The task is to bring the density of HfW2Mo3N6 (P-3m1) to 12.421 g/cm³, within 0.020 g/cm³, by changing the biaxial strain in the (11-20) plane. Each run is a PET-OMAD-S calculation in UPET. The choice is limited to 0, +0.75, +1.5 and +2.25 %. A run at a setting in between is not possible.

The first setting is +1.5 %. It gives 12.303 g/cm³.
With the value too low, and knowing that stretching a crystal usually lowers its density, we choose +0.75 %. This run gives 12.418 g/cm³.
The value matches 12.421 g/cm³ within the tolerance, and no further run is needed.